Among 11 crystals of space group Cmmm, we look for one whose formation energy equals -1.681 eV/atom, within 0.100 eV/atom, calculating one candidate after another with PBE in Quantum ESPRESSO.

Earlier calculations provide the following values of the mean nearest-neighbour distance for the candidates.

| candidate | mean nearest-neighbour distance (Å) |
|---|---|
| FeCo | 2.4508 |
| Ta5MoC6 | 2.2122 |
| ZrHf3N4 | 2.2632 |
| Zr3HfC4 | 2.3424 |
| TaAlO4 | 1.9574 |
| AgMo | 2.6610 |
| BaS2 | 2.5051 |
| BaNi2AsP | 2.4929 |
| TaIrO4 | 2.0162 |
| HfVSi2 | 2.5502 |
| BaSrHf2O6 | 2.2346 |

Among crystals of space group Cmmm, a larger mean nearest-neighbour distance mostly goes with a higher formation energy, according to earlier results. The search uses this to choose among the candidates.

We start with FeCo, which gives -0.020 eV/atom.

To bring the result down toward the target, we choose a smaller mean nearest-neighbour distance: Ta5MoC6 with 2.2122 Å, giving -0.539 eV/atom.

Too high, so we turn to TaIrO4, whose mean nearest-neighbour distance of 2.0162 Å is smaller. It gives -1.775 eV/atom.

That identifies the crystal in question, which ends the search after three runs.